# Finding the volume per atom that gives Pt (Pm-3m) a chosen pressure

We want the volume per atom at which Pt (Pm-3m) has a pressure of 7 GPa, give or take 1 GPa, and find it with BLYP in the unnamed plane-wave code. The set of possible runs is fixed: 17.67, 18.439, 19.207, 19.975, 20.742 and 21.512 Å³.

A first calculation at 19.975 Å³ yields -5 GPa.

The value so far is too low. Since a smaller volume means a higher pressure, the next run moves to 19.207 Å³, which gives 0 GPa.

From a straight line through the last two runs, the target should lie near 18.13 Å³. A run at 18.439 Å³, the nearest setting on offer, gives 7 GPa.

The result lies within the tolerance, which ends the search after three runs.

All of the runs above are collected in the following table, in the order in which they were made.

| volume per atom (Å³) | pressure (GPa) |
|---|---|
| 19.975 | -5 |
| 19.207 | 0 |
| 18.439 | 7 |